**Searching among films with (10-10) faces that contain silicon for a chosen work function**

The search covers 11 films with (10-10) faces that contain silicon. The target is a work function of 4.800 eV with a tolerance of 0.050 eV, and each candidate is calculated singly with PBE in the unnamed plane-wave code. The table below lists the mean nearest-neighbour distance for each candidate. These values come from earlier calculations.

```
candidate           crystal structure                    film  mean nearest-neighbour distance (Å)
TiCoSi(10-10)                   P-62m                   5.2 Å                               2.4140
NiPdSi(10-10)                   P-62m                  16.0 Å                               2.3602
PdPtSi(10-10)                   P-62m                  22.4 Å                               2.4425
NbReSi(10-10)                   P-62m                  17.9 Å                               2.5277
Ta3Nb3Si2C4(10-10)                  –  8 Å, Si at the surface                               2.2799
Co2NiSi6(10-10)                 P-3m1                   6.6 Å                               2.2864
SiGe2Pb3C6(10-10)                P31m                  15.6 Å                               2.0085
SiSnC2(10-10)                  P6_3mc                  14.5 Å                               1.9445
Ni3W2Si(10-10)               P6_3/mmc                   4.1 Å                               2.3609
TiReSi(10-10)                   P-62m                  13.8 Å                               2.5016
Zr3VRu3Si2(10-10)               P-62m                  17.2 Å                               2.5954
```

Earlier work on films with (10-10) faces that contain silicon links the mean nearest-neighbour distance to the work function inversely. Where the mean nearest-neighbour distance is larger, the work function mostly falls. This guides the selection.

The calculation begins with NbReSi(10-10) and yields 4.444 eV.

The result is below the target. Moving to a smaller mean nearest-neighbour distance leads to Ni3W2Si(10-10), whose mean nearest-neighbour distance is 2.3609 Å. The calculation gives 4.505 eV.

The value falls short of the target, so the search moves to a smaller mean nearest-neighbour distance. The next candidate, Ta3Nb3Si2C4(10-10), has 2.2799 Å. It yields 4.947 eV.

Drawing a straight line through the two latest results gives a mean nearest-neighbour distance of roughly 2.3068 Å. Among those left, Co2NiSi6(10-10) lies nearest, at 2.2864 Å. It yields 4.833 eV.

The candidate Co2NiSi6(10-10) gives 4.833 eV and so meets the target of 4.800 eV. In all, four runs were made.